**Screening crystals that contain potassium for a target minimum direct gap**

One candidate at a time, PBEsol calculations in VASP 6.6.1 give the minimum direct gap of 9 crystals that contain potassium, until one reaches 0.9 eV within 0.1 eV. The table lists the mean nearest-neighbour distance of the candidates, taken from earlier calculations.

| candidate | structure | mean nearest-neighbour distance (Å) |
|---|---|---|
| Rb2K2Br2O | I4/mmm | 2.8687 |
| KYHf2Se6 | Amm2 | 2.6971 |
| KLaHf2O6 | I-42m | 2.1734 |
| KClO3 | R3m | 1.7697 |
| K2LiBiCl6 | P4/mmm | 2.7528 |
| KGaO2 | P6_3/mmc | 2.1229 |
| K2NiF6 | Fm-3m | 2.0255 |
| K2HfSb2S6 | P-3 | 2.6708 |
| K2SiO3 | Cmc2_1 | 1.9720 |

In crystals that contain potassium, earlier results link a larger mean nearest-neighbour distance mostly to a smaller minimum direct gap. This trend guides which candidate comes next. First, KGaO2 is calculated: 1.3 eV. This is too high, so a crystal with a larger mean nearest-neighbour distance is next: K2HfSb2S6, at 2.6708 Å. It gives 1.8 eV. K2HfSb2S6 takes the result further from the target, contrary to expectation from its mean nearest-neighbour distance. Other factors matter, and the search continues. To lower the result, Rb2K2Br2O is chosen for its larger mean nearest-neighbour distance of 2.8687 Å. It gives 0.9 eV. The result meets the target of 0.9 eV within tolerance, and the search ends with this crystal after three runs.